The goal is to find the pressure at which the density for Ga2AgAu (Heusler) comes to 10.611 g/cm³, within 0.060 g/cm³. I ran PBE calculations in GPAW at several settings. For reference, the setup only allows runs at 0, 3, 6 and 12 GPa.

The first run, at 6 GPa, gives 10.921 g/cm³. The current value is too high, and pressure raises the density. That makes 0 GPa the sensible next step. It gave 10.185 g/cm³. A straight-line fit to the last two runs points to about 3.5 GPa. The nearest setting is 3 GPa, with a result of 10.582 g/cm³. That's within the tolerance, so the search is done.

Here is the complete set of runs in the order they were made:

```
pressure (GPa)  density (g/cm³)
6                        10.921
0                        10.185
3                        10.582
```